# A worked example: biaxial strain in the (100) plane and the volume per atom of ThSbTe (P4/nmm)

The task is to find the biaxial strain in the (100) plane at which ThSbTe (P4/nmm) has a volume per atom of 29.76 Å³. A result within 0.04 Å³ counts. We use SevenNet-0 in SevenNet. Keep in mind that we cannot pick any setting we like. Runs exist for -2, -1, 0, +1 and +2 % and nothing else.

We begin with a run at 0 %. It returns 30.17 Å³.

So far the value is too high. Since stretching a crystal usually gives it more volume, the search moves to -2 %. That run gives 29.73 Å³.

The result lies within the tolerance. The search is over after two runs.

We can go one step further on paper. Interpolating between runs, 29.76 Å³ exactly would come at about -1.86 %.